Matching a prescribed minimum optical phonon frequency within a set of crystals of space group P-4m2 that contain palladium

One at a time, 9 crystals of space group P-4m2 that contain palladium are calculated with EAM in LAMMPS until one gives a minimum optical phonon frequency of 128 cm⁻¹ within 2 cm⁻¹. The table below lists the known mean atomic mass of every candidate.

```
candidate	mean atomic mass (u)
Mg3Au8Pd	146.3
FePd3Pt4	144.4
FeCo3Ni3Pd	64.4
Co3Pd3PtW	109.4
AlFeCu3Pd3	74.1
Fe2Co3Pd3	76.0
Fe3Pd3Pt2	109.6
FeCo2Ni4Pd	64.4
AlFeCo3Pd3	72.4
```

Earlier results for crystals of space group P-4m2 that contain palladium indicate that those with a higher mean atomic mass mostly have a lower minimum optical phonon frequency, which is used to guide the search.

The first candidate, AlFeCo3Pd3, gives a minimum optical phonon frequency of 108 cm⁻¹. Since the value is too low, FeCo3Ni3Pd is tried next, having a lower mean atomic mass of 64.4 u. It yields 127 cm⁻¹. Since this agrees with the target of 128 cm⁻¹, the search ends with this crystal.